**Finding the biaxial strain in the (11-20) plane at which GaP (R-3m) reaches a target in-plane stress**

Problem: for GaP (R-3m), which biaxial strain in the (11-20) plane brings the in-plane stress to −2.0 GPa within 0.2 GPa? Each trial is an r2SCAN calculation in the unnamed code. We may compute the crystal at -1, -0.5, +0.5 and +1 % and at no other setting.

We begin at −0.5 % and obtain −1.0 GPa. So far the result is too high, and more stretching needs more tensile stress. This points to −1 %, which gives −2.0 GPa. The result meets the target −2.0 GPa within the tolerance, so no further run is needed.